This section determines, by calculation with r2SCAN in the unnamed code, the share of N replaced by As that gives BN (zinc blende) a mean nearest-neighbour distance of 1.853 Å to within 0.030 Å. At settings other than 0, 25, 50, 75 and 100 %, no runs could be done.

A first run is made at 0 %. It gives 1.563 Å. The value from the first run is too low, and that run used the extreme setting. Accordingly, the search continues on the one remaining side with 25 %, which gives 1.692 Å.

A linear estimate from the last two results places the target near 56 %. The run is made at 50 %, the closest available setting, and yields 1.782 Å. A straight line fitted through the two latest points meets the target near 70 %. The closest setting available, 75 %, yields 1.848 Å. With this value the tolerance is met, and the search is complete.